This section searches for the pressure that gives CdTe (wurtzite) a volume per atom of 34.34 Å³, within 0.06 Å³, using PET-OMat-S+D3(BJ) in UPET. The workflow can run calculations only at 0, 0.5, 1 and 1.5 GPa.

A first run at 1 GPa yields 33.90 Å³. The current value is too low. Since pressure lowers the volume per atom, the next setting has to lie on the side that corrects this, which is 0 GPa. It gives 34.71 Å³. The linear estimate from the last two runs is about 0.46 GPa, so the next run is at 0.5 GPa, the nearest available setting. It gives 34.30 Å³. That is close enough: 34.30 Å³ at 0.5 GPa. The search is finished after three runs.